What biaxial strain in the (001) plane brings the mean nearest-neighbour distance of WClO2 (P4/mmm) to 1.991 Å? We accept anything within 0.001 Å and find it with LDA calculations in GPAW 26.7.0. The settings we can run are -0.8, 0, +0.8 and +1.6 %, and those are the only ones available to us.

At 0 %, our first calculation comes out at 2.001 Å. The result is too high. It helps to recall that stretching a crystal usually moves its atoms apart. Following that, we try −0.8 %, which gives 1.991 Å. Close enough, so no further runs are needed.